Search for a target band gap among crystals of three elements

The band gap of 11 crystals of three elements is calculated one candidate at a time, with HSEsol in the unnamed plane-wave code, until one comes within 0.1 eV of 1.8 eV. The crystal structures were relaxed beforehand with PBE+D3(BJ), a different method from the one used for these values. The candidates and their known mean atomic mass are listed below.

```
candidate         mean atomic mass (u)
PtSnTe4 (C2/m)                   137.4
Nb2Se3S (P-6m2)                   75.8
Bi3SbTe6 (Pm)                    151.4
Nb3VSe8 (P3m1)                    80.1
WTeS (R3m)                       114.5
ScCuCl4 (P2/m)                    41.7
ZnSn3O4 (I4mm)                    60.7
Ta2Mo2O11 (R-3m)                  48.7
NaInBr4 (P3m1)                    76.2
TaTeS (P-6m2)                    113.5
AgBiO2 (P4mm)                     87.2
```

Earlier results for crystals of three elements show that a higher mean atomic mass mostly goes with a smaller band gap. This tendency guided the choice of candidates.

The first calculation, for Nb3VSe8, yields a band gap of 0.0 eV.

Since the result is too low, ScCuCl4 is chosen next for its lower mean atomic mass of 41.7 u. Its calculated value is 2.0 eV.

By a straight line through the last two points, the target corresponds to a mean atomic mass of about 45.5 u. Ta2Mo2O11, with 48.7 u, is the closest of the remaining crystals and gives 3.9 eV.

Contrary to the rule of thumb, Ta2Mo2O11 gives a value further from the target. The mean atomic mass is therefore not the sole factor, and the search goes on. To lower the result, a candidate with a higher mean atomic mass is selected: NaInBr4 (76.2 u), giving 0.4 eV.

A linear estimate based on the two most recent results suggests a mean atomic mass near 65.2 u. Calculated next is ZnSn3O4, the nearest remaining at 60.7 u, giving 1.9 eV.

Its value lies within the tolerance, and it is thus the crystal sought.